The task is to find which of 10 crystals that contain germanium has an elastic constant C12 of 18.4 GPa, within 4.0 GPa. The elastic constant C12 is calculated for one candidate at a time with PET-OMAD-S in UPET. For each candidate, the mean nearest-neighbour distance is already available from earlier calculations. The values are as follows.

| candidate | structure | mean nearest-neighbour distance (Å) |
|---|---|---|
| ZrSi4GeN8 | R3m | 1.865 |
| SiGe3Sn2N8 | R-3m | 1.967 |
| Si3GeC2 | I-4m2 | 1.993 |
| GePb2C2 | R3m | 2.204 |
| SrCuPdGe2 | I-4m2 | 2.644 |
| NbGeO4 | I-4m2 | 1.973 |
| Si2GeSn3 | I-4m2 | 2.562 |
| Ge2PbC | P-6m2 | 2.173 |
| Ti3InGe | Pm-3m | 2.528 |
| Ge4Te3Se | R3m | 2.717 |

In earlier results for crystals that contain germanium, the elastic constant C12 has mostly been lower where the mean nearest-neighbour distance is larger, so the mean nearest-neighbour distance serves as a guide for picking candidates.

Our first calculation, for Si3GeC2, gives an elastic constant C12 of 96.4 GPa.

Since the value is too high, we pick Si2GeSn3, whose mean nearest-neighbour distance is larger at 2.562 Å. The calculation gives 31.3 GPa.

Drawing a straight line through the last two results, we expect the target near a mean nearest-neighbour distance of 2.675 Å. The closest remaining candidate is SrCuPdGe2 at 2.644 Å, which gives 32.1 GPa.

Against the rule of thumb, SrCuPdGe2 takes us further from the target. Clearly other factors matter besides the mean nearest-neighbour distance, so the search continues. Since the value is too high, we pick Ge4Te3Se, whose mean nearest-neighbour distance is larger at 2.717 Å. The calculation gives 21.2 GPa.

That settles it after four runs: this crystal is the one we were looking for.